We searched for the strain along [0001] under uniaxial stress that brought the band gap of RbCa4AsO3 (P-6m2) to 1.986 eV, within 0.005 eV, using HSE06@PBE calculations in GPAW 26.7.0. The geometries came from an earlier relaxation with PBE. Calculations were possible only at -1.6, -0.8, 0, +0.8 and +1.6 %, so the search was restricted to these settings.

At 0 %, the first calculation gave 2.042 eV. Because the value was too high and one run could not tell the direction, the next run was placed at -0.8 %. It gave 2.067 eV. A linear estimate from the last two runs put the target at about +1.79 %, so we ran at +1.6 %, the closest setting available. It gave 1.989 eV. This met the requirement, and no further runs were made.